The aim is to find the biaxial strain in the (100) plane that brings the band gap of Cd2SnO4 (Pbam) to 1.98 eV, to within 0.01 eV. Calculations use HSE06 in the unnamed code. Only the settings -2.4, -1.2, 0, +1.2 and +2.4 % are available for runs.

We start at 0 % and obtain 2.09 eV.

This lies above the target. A second run at +2.4 % sets the direction and gives 1.98 eV. Since this falls within the tolerance, no further run is needed.